Finding the pressure that gives CsBH4 (F-43m) a target minimum direct gap

The target here is a minimum direct gap of 5.29 eV for CsBH4 (F-43m), accepted within 0.03 eV. Runs at different values of the pressure are calculated with PBEsol in the unnamed code until one meets it. Runs are available only at the following settings: 0, 0.3, 0.7, 1.5, 3, 5, 7.5 and 10 GPa.

A first run is made at 0 GPa. It gives 5.46 eV. The first run used the setting at one end of the available range, and its result was too high. Only settings on one side of it remain, so the next run uses 3 GPa, which gives 5.16 eV. From the last two runs, a linear estimate puts the target at about 1.70 GPa. The run is made at 1.5 GPa, the nearest available setting, and gives 5.30 eV. That is close enough to the target of 5.29 eV, and the search stops after three runs.